**Setting the volume per atom of TaNbVN3 (P-6) by adjusting the biaxial strain in the (11-20) plane**

Using PET-OMat-S in UPET, I searched for the biaxial strain in the (11-20) plane at which TaNbVN3 (P-6) has a volume per atom of 11.288 Å³, within 0.020 Å³. Settings other than 0, +1, +2 and +3 % could not be run, so only those values are covered.

At +2 %, the first calculation comes out at 11.166 Å³. So far the result is too low, and stretching a crystal usually gives it more volume. That points to +3 %, and running it gave 11.295 Å³. With that, the target is met within tolerance and no further runs are needed. By interpolation between the runs, the setting for exactly 11.288 Å³ is near +2.95 %.